What we set out to find was the biaxial strain in the (0001) plane that brought the strain normal to the plane of Ti (hcp) to 0.9 % within 0.1 %, using PBEsol calculations in GPAW. Only the settings -1, -0.5, +0.5 and +1 % are admissible for the calculations.

At +0.5 %, the starting point, the calculation gave -0.4 %. At this point the value was too low. We knew that a crystal that is stretched in a plane usually gets thinner across it, so we moved to -0.5 %, which gave 0.4 %.

Joining the last two results with a straight line pointed to about -1.12 % for the target. The run at -1 %, the nearest available setting, gave 0.9 %. This result was close enough to the target of 0.9 %, and the search ended after three runs.